**Finding a target density of states near the Fermi level among crystals of space group P3m1**

We search among 17 crystals of space group P3m1 for one with a density of states near the Fermi level of 1.314 states/eV per atom. A difference of 0.040 states/eV per atom is allowed. Each candidate is calculated in turn with PBEsol in VASP.

For each candidate, earlier calculations provide the volume per atom. The following table collects them.

<table>
<tr><th>candidate</th><th>volume per atom (Å³)</th></tr>
<tr><td>FeCo4Ni3</td><td>10.4</td></tr>
<tr><td>Ni3PdSiGe</td><td>11.8</td></tr>
<tr><td>Fe2Co5Ni3</td><td>10.5</td></tr>
<tr><td>Nb2CN</td><td>13.3</td></tr>
<tr><td>Al2CuAg</td><td>15.0</td></tr>
<tr><td>RuRe</td><td>13.9</td></tr>
<tr><td>Al3NiPt</td><td>14.7</td></tr>
<tr><td>Ga2SbAs3</td><td>26.0</td></tr>
<tr><td>Co2CuW</td><td>12.3</td></tr>
<tr><td>AlCo3Cu4</td><td>11.4</td></tr>
<tr><td>NiPd2PtSi2</td><td>14.1</td></tr>
<tr><td>NbAlMo</td><td>16.0</td></tr>
<tr><td>TaWGe</td><td>17.0</td></tr>
<tr><td>TiTaNbN3</td><td>10.1</td></tr>
<tr><td>In2BP3</td><td>20.6</td></tr>
<tr><td>MnFe2Co</td><td>9.9</td></tr>
<tr><td>CoNi2Ru</td><td>11.3</td></tr>
</table>

Among crystals of space group P3m1, a larger volume per atom mostly goes with a lower density of states near the Fermi level. Earlier results show this. It guides our choice.

We begin with In2BP3 and obtain 0.029 states/eV per atom. Too low. We need a smaller volume per atom, so we take MnFe2Co (9.9 Å³). It gives 1.332 states/eV per atom. So this is the crystal we were looking for.